**Tuning the transverse strain of ScSb (rock salt) through the strain along [001] under uniaxial stress**

Using SIESTA 5.4.2 and LDA, we look for the strain along [001] under uniaxial stress at which the calculated transverse strain of ScSb (rock salt) equals -0.242 %, allowing a deviation of 0.020 %. The set of possible settings is fixed: runs can be made at -2, -1, +1 and +2 %, but not at any other value.

As a starting point we take -2 %, and the result is 0.234 %.

Since the value is too high and a crystal that is stretched in one direction usually shrinks across it, there is no need to test settings on the other side. The next run, at +1 %, produces -0.117 %.

Fitting a straight line through the last two runs, we expect the target at about +2.1 %, so the next run is at +2 %, the nearest possible setting. It gives -0.230 %.

This meets the target of -0.242 % within the tolerance, and the search is complete.